For Ag2Te (F-43m), I searched for the pressure that sets its density to 7.991 g/cm³, within 0.010 g/cm³, using PET-MAD-S 1.6 in UPET. The settings available to me were limited to 0, 0.5, 1 and 2 GPa.

At 0 GPa, the result is 7.904 g/cm³.

So far the value was too low. It is well established that pressure raises the density, so the next setting to try was 0.5 GPa, and it gave 7.967 g/cm³.

I moved the right way but fell short, so next came 1 GPa, which gives 8.029 g/cm³.

No available setting meets the target of 7.991 g/cm³ within the tolerance. It sits between the results for 0.5 GPa and 1 GPa, which are neighbours, and the nearer one is 0.5 GPa at 7.967 g/cm³. Interpolating linearly between the two puts the target at about 0.69 GPa.